Among 10 crystals that contain gallium, we look for a formation energy of −0.35 eV/atom, allowing 0.06 eV/atom. Candidates are calculated one after another with MACE-MPA-0+D3(BJ) in MACE 0.3.16. We start from the mean nearest-neighbour distance of the candidates, as found in earlier calculations.

| candidate | structure | mean nearest-neighbour distance (Å) |
|---|---|---|
| ScGaIn2P4 | P3m1 | 2.4791 |
| Ga3AsP2 | Cc | 2.3726 |
| LiGaCl4 | C2/m | 2.3805 |
| GaAlN2 | Cm | 1.9065 |
| Zn3AlGa2Tl3O12 | Cm | 1.9838 |
| Ga2BiN3 | Imm2 | 2.0209 |
| AlGa5Sb6 | C222 | 2.6506 |
| Ga4TeSe2S | P3m1 | 2.4579 |
| GaIn3As4 | P-43m | 2.5534 |
| ScGaO3 | R3c | 1.9659 |

Among crystals that contain gallium, a larger mean nearest-neighbour distance has mostly gone with a higher formation energy in earlier results. We use this to pick candidates.

1. The first result, for AlGa5Sb6, is −0.11 eV/atom.
2. The value is above the target. The next candidate should have a smaller mean nearest-neighbour distance. GaIn3As4 has 2.5534 Å, and it gives −0.20 eV/atom.
3. A linear estimate from the last two points suggests a mean nearest-neighbour distance near 2.3914 Å. Of those left, LiGaCl4, at 2.3805 Å, comes closest and yields −1.54 eV/atom.
4. A straight line through the last two results puts the target at a mean nearest-neighbour distance of about 2.5340 Å. The closest remaining candidate is ScGaIn2P4 (2.4791 Å), which gives −0.38 eV/atom.

This is the crystal we were after, which completes the search.